### Selecting from films with (100) faces that contain sulfur by ionisation energy

Which of the 10 films with (100) faces that contain sulfur reaches an ionisation energy of 5.93 eV, within 0.06 eV, follows from calculations with PBE in Quantum ESPRESSO 7.5, run for one candidate at a time. Earlier calculations give the mean nearest-neighbour distance of each candidate, as the following table lists.

```
candidate,crystal structure,film,mean nearest-neighbour distance (Å)
Cs2S3(100),Cmc2_1,15.7 Å,2.632
Zr3S2O4(100),–,"7 Å, S at the surface",2.144
Pb5SeS4(100),C2/m,6.2 Å,2.744
Cd3Te2S(100),I-4m2,9.1 Å,2.679
CuBiSCl2(100),Cmcm,8.0 Å,2.504
SnPb4SeS4(100),I4mm,8.5 Å,2.755
Zn2CdS3(100),I-4m2,7.9 Å,2.345
Pb5TeS4(100),C2/m,12.4 Å,2.822
Pb3SeS2(100),C2/m,19.3 Å,2.869
CdHgS2(100),Pmn2_1,6.3 Å,2.495
```

In earlier results for films with (100) faces that contain sulfur, the ionisation energy is mostly lower when the mean nearest-neighbour distance is larger. The candidates are chosen with this in mind. The first result, for Cd3Te2S(100), is 5.34 eV. The result falls short of the target. The search moves to a smaller mean nearest-neighbour distance and takes CuBiSCl2(100) (2.504 Å), which gives 5.32 eV. Against the rule of thumb, CuBiSCl2(100) lands further from the target. The mean nearest-neighbour distance is not all that counts. Since the value lies below the target, the search picks Zn2CdS3(100), whose mean nearest-neighbour distance of 2.345 Å is smaller. It gives 5.96 eV. This crystal meets the target of 5.93 eV, so no further candidate follows.